**Candidates from crystals that contain iridium with a prescribed net spin moment per atom**

Which of 10 crystals that contain iridium has a net spin moment per atom of 1.201 μB within 0.050 μB? To answer this, candidates were calculated one after another using r2SCAN as implemented in VASP 6.6.1.

The density of states near the Fermi level of each candidate, as known from earlier calculations, is listed in the table below.

```
candidate,structure,DOS within 0.2 eV of the Fermi level (states/eV per atom)
Co3Ni3Ir,R3m,1.1
CoNi2Ir3Si3,P3m1,0.5
AlCoNiIr,Pmmm,0.6
Dy2NiIr,Heusler,3.6
FeIr7,Fm-3m,0.7
Co2Ir,I4/mcm,0.9
CoCuAgIr,P3m1,0.6
IrWO5,Amm2,0.2
Co7Ir3,P3m1,0.9
Co2NiIr,P4/mmm,0.9
```

Earlier results for crystals that contain iridium show that those with a higher density of states near the Fermi level mostly have a larger net spin moment per atom, and this trend was used to guide the choice of candidates.

The calculation for AlCoNiIr, the first candidate, gives 0.629 μB. The result is under the target, so we moved to Co3Ni3Ir, a crystal with a higher density of states near the Fermi level (1.1 states/eV per atom). Its value is 1.190 μB. This is the crystal sought, identified after two runs.